We search for the pressure at which the mean nearest-neighbour distance of InAlN2 (P-6m2) reaches 2.0432 Å within 0.0020 Å, using r2SCAN calculations in VASP 6.6.1. The available settings are limited to 0, 4, 8 and 16 GPa.

We start at 0 GPa and obtain 2.0537 Å. So far the result is too high. From physics, pressure usually brings the atoms closer together. This points to 4 GPa, and the run gives 2.0428 Å. The search therefore ends after two runs, since the result falls within the tolerance. By interpolation, the value would equal 2.0432 Å at approximately 3.85 GPa.